The mean nearest-neighbour distance of Li2Se (antifluorite) is to be brought to 2.46 Å, within 0.01 Å, by choosing the pressure. Calculations use PBEsol in VASP 6.6.1. Only the settings 0, 2, 4, 6 and 8 GPa are available for calculation.

The search starts at 0 GPa, which gives 2.57 Å. The last result was too high. The relevant physical fact is that pressure usually brings the atoms closer together. Accordingly, 4 GPa was chosen next. This run gave 2.50 Å.

A linear estimate gives about 6.3 GPa. The nearest setting that can be used is 6 GPa. It gives 2.47 Å. The deviation from 2.46 Å is within the tolerance. In total, the search took three runs.